### Reaching a target density in HfGeO4 (Cmmm) by varying the strain along [010] under uniaxial stress

The aim is to find the strain along [010] under uniaxial stress at which the density of HfGeO4 (Cmmm) reaches 7.668 g/cm³, within 0.010 g/cm³. Calculations with PBE in VASP are used to answer this. Runs can be performed at -0.75, 0, +0.75 and +1.5 %, and at no settings in between.

At 0 %, the first calculation gives a value of 7.743 g/cm³.

At this point the result is too high. It is known that stretching a crystal usually lowers its density. This points the search toward +1.5 %, where the value is 7.641 g/cm³.

Since the results at 0 % and +1.5 % bracket the target, +0.75 % is tried next and yields 7.692 g/cm³.

Both neighbouring settings, +0.75 % and +1.5 %, miss the tolerance, although the target of 7.668 g/cm³ lies between their results. The search therefore reports +0.75 % as the closest, with 7.692 g/cm³. Interpolating linearly between the two results gives an estimate of about +1.10 %.